Using EAM in LAMMPS, we determine the strain along [001] under uniaxial stress at which WMo3 (P2/m) attains a density of 12.490 g/cm³, to within 0.010 g/cm³. We compute this quantity only at -2.4, -1.2, 0, +1.2 and +2.4 %.

Starting at 0 %, we obtain a value of 12.432 g/cm³. Because stretching a crystal usually lowers its density and the present value is too low, we choose −2.4 % as the next setting. It gives 12.553 g/cm³. The straight line through the two most recent points crosses the target at roughly −1.2 %. Running at −1.2 %, as close as the settings allow, gives 12.492 g/cm³. This result lies within the tolerance, and the search ends.